The search looks among 10 crystals that contain indium for one with a formation energy of −0.1645 eV/atom ± 0.0200 eV/atom. Candidates are calculated one by one with MACE-MPA-0 in MACE 0.3.16. Earlier calculations give the mean nearest-neighbour distance of each candidate, listed below.

| candidate | structure | mean nearest-neighbour distance (Å) |
|---|---|---|
| Ga4InAs5 | I-4 | 2.5086 |
| In2AuSb2 | Aea2 | 2.9054 |
| GaIn2P3 | P3m1 | 2.4885 |
| Zn2InAgSe4 | Cm | 2.5241 |
| InNi | P6/mmm | 2.6510 |
| AlInCu2Se4 | P-3m1 | 2.3686 |
| InCu2 | C2/m | 2.6104 |
| InAg3Bi2O6 | C2/m | 2.1577 |
| In4AsP3 | Amm2 | 2.5970 |
| KIn4 | I4/mmm | 3.1378 |

Within crystals that contain indium, earlier results link a larger mean nearest-neighbour distance to a higher formation energy in most cases. Candidates are chosen with this in mind.

1. Candidate 1, Zn2InAgSe4, yields −0.5458 eV/atom.
2. That is too low, so a crystal with a larger mean nearest-neighbour distance comes next: In2AuSb2, with a mean nearest-neighbour distance of 2.9054 Å. It gives −0.0600 eV/atom.
3. That is too high, so a crystal with a smaller mean nearest-neighbour distance comes next: InNi, with a mean nearest-neighbour distance of 2.6510 Å. It gives −0.1770 eV/atom.

This crystal fits the requirement within the tolerance, which completes the search after three runs.